Which of 8 crystals of space group P3m1 has an effective hole mass of 0.27 mₑ, within 0.01 mₑ? To find out, we calculate the effective hole mass of one candidate after another with WC in GPAW. The table below gives the band gap of the candidates, as obtained in earlier calculations.

| candidate | band gap (eV) |
|---|---|
| MgZnCdS3 | 1.603 |
| MgZnCdTe3 | 0.952 |
| MgZnCdSe3 | 0.949 |
| Al3As2P | 1.258 |
| Ga3As2P | 0.661 |
| MgPbTeSe | 0.909 |
| Al3SbAs2 | 0.687 |
| ZnBeS2 | 2.957 |

In earlier results for crystals of space group P3m1, crystals with a larger band gap were mostly found to have a larger effective hole mass. This is taken into account when selecting the next candidate.

The first candidate is MgZnCdS3, and its effective hole mass comes out as 0.46 mₑ. The result lies above the target. We therefore move to a smaller band gap and calculate Ga3As2P (0.661 eV), which yields 0.10 mₑ. Following a straight line through the last two results, the target should lie near a band gap of 1.106 eV. The closest remaining candidate, Al3As2P at 1.258 eV, gives 0.27 mₑ. Since this is within the tolerance of the target, no further crystals need to be examined.